### Tuning the density of TaWMo2P4 (Amm2) by biaxial strain in the (001) plane

Question: at which biaxial strain in the (001) plane does the density of TaWMo2P4 (Amm2) reach 9.341 g/cm³, within 0.020 g/cm³? Answered by calculations with r2SCAN in VASP. The admissible settings are -1, 0, +1 and +2 %, and no others.

At 0 %, the first run gives 9.559 g/cm³.

The value is too high. Given that stretching a crystal usually lowers its density, the appropriate next setting is +1 %. The run with +1 % gives 9.445 g/cm³.

The last two runs, joined by a straight line, put the target near +1.9 %. Run at +2 %, the closest available: 9.331 g/cm³.

This is close enough to the target, and the search ends here after three runs.